Search for the share of Nb replaced by Ta that brings the Debye temperature of Nb2AsP (Cm) to 439 K, within 3 K. The values are calculated with PET-MAD-S 1.6 in UPET 0.3.1. The calculations can be done at 0, 25, 50 and 75 % and at no other setting.

The search begins at 0 %, with a result of 467 K. The first run used a setting at one end of the range. Its result was too high. Only settings on one side remain. The next run uses 50 % and gives 419 K. The last two runs define a straight line. It hits the target near 29 %. The run at 25 %, the nearest setting, gives 440 K. That meets the tolerance, and the search stops after three runs.